This search asks which of 11 crystals that contain silicon has an effective electron mass of 0.28 mₑ, within 0.02 mₑ. We calculate the effective electron mass with GLLB-SC in GPAW, one candidate at a time. The crystal structures come from an earlier relaxation with PBEsol. From earlier calculations, the band gap of every candidate is known:

```
candidate          band gap (eV)
SiO2 (Ima2)                 10.3
Li2Si2O5 (Ccc2)              9.2
Ge2SiN4 (R3m)                3.7
Tl2SiF6 (Fm-3m)              8.1
Si2Ge3SnN8 (Pm)              3.7
SiGe5Sn3C9 (P31m)            2.2
SiGeSn2O8 (Immm)             3.5
Si2SnC3 (Cmc2_1)             3.9
ZrSi5N8 (I-4)                5.5
SiGe (I-4m2)                 0.8
SiGeS4 (I-4)                 3.9
```

The search draws on a trend from earlier results: crystals that contain silicon with a larger band gap mostly have a larger effective electron mass.

For Ge2SiN4, the first candidate, the calculation yields 0.38 mₑ.

The result exceeds the target. We pick SiGe5Sn3C9, with a smaller band gap of 2.2 eV, and obtain 0.34 mₑ.

To bring the value down, the next candidate is SiGe, with a smaller band gap of 0.8 eV. It gives 0.27 mₑ.

That matches the target of 0.28 mₑ within the tolerance, and the search ends after three runs.